### Looking among films with (11-20) faces for a given ionisation energy

Question: which of the 11 films with (11-20) faces has an ionisation energy of 4.67 eV, within 0.06 eV? I calculate the ionisation energy with PBE in Quantum ESPRESSO, one candidate at a time.

From earlier calculations I already have the band gap of each candidate:

```
candidate          crystal structure                    film  band gap (eV)
Zn3TeSeS(11-20)                 P3m1                   4.1 Å           2.52
SiPb(11-20)                 wurtzite                   8.8 Å           0.33
AlN(11-20)                  wurtzite                   7.8 Å           2.69
TiHgN2(11-20)                   P3m1                   3.4 Å           1.59
ZnGeO3(11-20)                    R3c                   5.1 Å           1.43
Al3GaSb2P2(11-20)                R3m                  10.4 Å           0.64
Al3B3AsN5(11-20)                   –  9 Å, As at the surface           1.51
SiPbC2(11-20)                 P6_3mc                   5.1 Å           0.28
ZnSiAsP(11-20)                   R3m                   3.9 Å           0.49
Al2SbP(11-20)                    R3m                  16.6 Å           0.52
CdS(11-20)                  wurtzite                   6.3 Å           1.97
```

I go by a trend from earlier results for films with (11-20) faces: the ones with a larger band gap mostly also have a higher ionisation energy. The first crystal I calculate is ZnSiAsP(11-20), with an ionisation energy of 4.86 eV. Above target, so I go to SiPbC2(11-20), with a smaller band gap of 0.28 eV, and get 4.47 eV. Taking the last two results as a straight line, the target lies at a band gap near 0.39 eV, so I calculate SiPb(11-20) (0.33 eV) next: 4.60 eV. No match found. I made three runs in total. The data so far and the search rule suggest the crystal should have a band gap from 0.33 eV to 0.49 eV, but every candidate left untried falls outside that range. The closest was SiPb(11-20) (4.60 eV).